The aim here is to find the biaxial strain in the (10-10) plane for which CdZnS2 (P3m1) has a minimum direct gap of 1.22 eV, to within 0.01 eV. Calculations were carried out with VASP at the PBEsol level. Runs are available at 0, +1, +2 and +3 % and at no other settings.

A calculation at +1 % gives a value of 1.14 eV.

This is too low, and since a single run does not indicate which direction to take, a second run was performed at +3 %. It gives 0.96 eV.

A linear estimate based on the last two points places the target near +0.1 %. We therefore ran at 0 %, the closest setting available, and obtained 1.23 eV.

This meets the target within the tolerance, and the search is therefore complete.